Which of 10 crystals of space group I4/mcm has a mean nearest-neighbour distance of 2.1177 Å, within 0.0100 Å? We calculate the mean nearest-neighbour distance for one candidate at a time with MACE-MPA-0+D3(BJ) in MACE. The table below lists the known mean atomic mass of each candidate.

| candidate | mean atomic mass (u) |
|---|---|
| PbTiO3 | 60.61 |
| SrTiO3 | 36.70 |
| ScInO3 | 41.55 |
| Ba3SnO5 | 67.86 |
| LaLuO3 | 72.38 |
| ScGaO3 | 32.54 |
| SrHfO3 | 62.82 |
| KHF2 | 19.53 |
| SrZrO3 | 45.37 |
| LaScO3 | 46.37 |

Among crystals of space group I4/mcm, a higher mean atomic mass has mostly gone together with a larger mean nearest-neighbour distance in earlier results. This helps us decide which candidate to try.

Starting with LaLuO3, we get 2.2102 Å. To bring the result down, we choose SrHfO3, whose mean atomic mass is lower at 62.82 u. The calculation gives 2.1849 Å. A linear estimate from the last two results places the target near a mean atomic mass of 37.43 u. The closest remaining candidate is SrTiO3, at 36.70 u, which gives 2.1001 Å. The straight line through the last two results meets the target at a mean atomic mass of about 42.12 u, so ScInO3, with 41.55 u, comes next. It gives 2.1185 Å. Its value matches the target of 2.1177 Å within the tolerance, so this is the crystal the search was meant to find.